### AlBSb2 (R3m): choosing the biaxial strain in the (0001) plane to obtain a given mean nearest-neighbour distance

The question is at which biaxial strain in the (0001) plane the mean nearest-neighbour distance of AlBSb2 (R3m) reaches 2.4176 Å, to within 0.0010 Å. Calculations with VASP 6.6.1 at the r2SCAN level are used to answer it. Calculations are, however, available only at 0, +0.75, +1.5 and +2.25 %, so the answer must be drawn from these settings alone.

At 0 %, the calculation yields 2.3983 Å. +1.5 % is the setting taken next. The reasoning is straightforward: the value is at present too low, and stretching a crystal usually moves its atoms apart. At +1.5 % the calculation gives 2.4114 Å.

A straight line through the last two runs reaches the target at about +2.21 %. The nearest available setting is +2.25 %, which gives 2.4177 Å. As this is within the tolerance of the target, the search is complete, having required three runs in all.